This page records a search for the pressure that brings the minimum direct gap of SrS (rock salt) to 3.361 eV (tolerance 0.007 eV), using r2SCAN in GPAW 26.7.0. Runs are possible at 0, 1, 2, 3 and 4 GPa and at no other settings.

I started at 1 GPa, which gives 3.390 eV. That is too high, and one run does not show which way to go, so I tried 0 GPa. It gives 3.423 eV. From a linear estimate over the last two runs, the target should be near 1.9 GPa. The nearest setting I can use is 2 GPa: 3.356 eV. This lies within the tolerance, which ends the search after three runs.